Task: among 12 crystals of two elements, find one with a Debye temperature of 512.5 K, within 10.0 K. I compute one candidate at a time, using PET-OMAD-S in UPET 0.3.1. The table gives the known mean atomic mass of every candidate.

\begin{tabular}{lrr}
\hline
candidate & structure & mean atomic mass (u) \\
\hline
HfCu & R-3m & 121 \\
YIn3 & Cu3Au type & 108 \\
TiC & zinc blende & 30 \\
Al2Pd3 & I4/mmm & 75 \\
NiAs2 & Pa-3 & 70 \\
Si3Ge & P-3m1 & 39 \\
LiPt & WC type & 101 \\
NiIr3 & P-6m2 & 159 \\
CaSi2 & P4\_132 & 32 \\
CuRh & P4/mmm & 83 \\
Si7Sn & P-43m & 39 \\
CrMo3 & Fm-3m & 85 \\
\hline
\end{tabular}

Earlier results for crystals of two elements show that those with a higher mean atomic mass mostly have a lower Debye temperature. I use this to choose candidates.

First candidate: CaSi2. Result: 281.1 K. Below target. The next choice is TiC, with a lower mean atomic mass of 30 u, giving 513.8 K. This crystal meets the target. Done after two runs.